# Finding the pressure that gives YZrHf2 (P-6m2) the wanted volume per atom

At which pressure does the volume per atom of YZrHf2 (P-6m2) reach 23.53 Å³, within 0.03 Å³? To answer this, we ran PBEsol calculations in GPAW 26.7.0. Runs exist for 0, 0.5, 1 and 1.5 GPa and for no other settings.

The first run, at 0 GPa, gives 23.61 Å³.

So far the result is too high. We know that pressure lowers the volume per atom, so the search moves to 1 GPa. That run gives 23.34 Å³.

Going by a straight line through the last two runs, the target should be at about 0.30 GPa. Running at the nearest setting, 0.5 GPa, gives 23.47 Å³.

The results for 0 GPa and 0.5 GPa bracket the target of 23.53 Å³, and there is no setting between them. Neither is within the tolerance, so the search stops without a match. The nearest result is 23.47 Å³, from 0.5 GPa. Connecting the two results by a straight line, the target is met at about 0.29 GPa.